Density of states near the Fermi level among crystals of space group Cmmm

The search looked for a density of states near the Fermi level of 0.08 states/eV per atom, within 0.02 states/eV per atom, among 13 crystals of space group Cmmm. Each candidate was calculated in turn in the unnamed code at the HSE06 level.

The mean nearest-neighbour distance of each candidate, known from earlier calculations, was as follows.

```
candidate,mean nearest-neighbour distance (Å)
Ti4CN3,2.10
HfTi2N,2.10
TaW,2.76
Zr3NbC4,2.29
HfTaMo4,2.73
Ba3Cu,3.26
NbW,2.78
TaWMo4,2.73
TaNbMo4,2.73
GaMoO4,1.93
Ta2CuRu,2.74
Al7Cu,2.78
CuRuMo2,2.67
```

Earlier results for crystals of space group Cmmm showed that those with a larger mean nearest-neighbour distance mostly had a higher density of states near the Fermi level, and this guided the choice of candidates.

1. HfTi2N was calculated first. Its density of states near the Fermi level was 0.28 states/eV per atom.
2. The value lay above the target, so GaMoO4, with a smaller mean nearest-neighbour distance (1.93 Å), followed. It gave 0.08 states/eV per atom.

This crystal matched the target of 0.08 states/eV per atom, and the search was ended after two runs.